Finding the biaxial strain in the (110) plane at which InP (zinc blende) reaches a target mean nearest-neighbour distance

This section determines which biaxial strain in the (110) plane brings the mean nearest-neighbour distance of InP (zinc blende) to 2.5142 Å within 0.0020 Å, using PBEsol in VASP. Calculations are available only at -2.25, -1.5, -0.75 and 0 %.

The first run, at 0 %, gives 2.5457 Å. It is known that stretching a crystal usually moves its atoms apart. Given a result that is too high, the search continued with -0.75 %, which gave 2.5343 Å.

A straight line through the last two runs reaches the target at about -2.07 %. The nearest available setting is -2.25 %, which gives 2.5135 Å. At -2.25 %, the value is 2.5135 Å, within the tolerance of the target. This completes the search after three runs.